Tuning the volume per atom of TaNbCo5Ru (Pmm2) by pressure

To find out which pressure brought the volume per atom of TaNbCo5Ru (Pmm2) to 11.970 Å³ (within 0.020 Å³), I did a series of calculations in VASP with r2SCAN. Runs were possible at 0, 2.5, 5 and 7.5 GPa and at no other settings.

At 2.5 GPa, the first result was 12.085 Å³.

The result so far was too high, and pressure lowers the volume per atom. That pointed to 5 GPa as the next setting, which gave 11.979 Å³. With that run inside the tolerance, the search was complete after two runs.